We calculate the effective hole mass of 14 crystals of space group Cm that contain nitrogen with PBE in VASP, one candidate at a time, until one comes within 0.040 mₑ of 0.343 mₑ. Here is the minimum direct gap for each candidate, as found in earlier calculations.

```
candidate	minimum direct gap (eV)
HfSiN2O	3.167
Zr4SN4O	2.012
InP2N3	0.648
TiSiN2O	2.049
AlGa2N3	2.422
ZrSiN2O	2.774
Y2GaInN4	0.871
AlGa3In2N6	0.985
AlGa4N5	1.962
Y2ScInN4	1.367
Y2ScBN4	1.706
GaInBN3	1.241
ScInN2	1.453
Sc2AlGaB2N6	2.275
```

The search draws on a trend seen in earlier results for crystals of space group Cm that contain nitrogen: a larger minimum direct gap mostly comes with a larger effective hole mass.

Our first calculation is for HfSiN2O, with a result of 1.443 mₑ. The result is above the target. Next is Y2ScInN4, whose minimum direct gap is smaller at 1.367 eV, and it comes out at 0.552 mₑ. Drawing a straight line through the two latest results, we expect the target near a minimum direct gap of 0.945 eV. The closest remaining candidate is AlGa3In2N6 (0.985 eV), which gives 0.340 mₑ. This crystal meets the target within the tolerance. The search took three runs in total.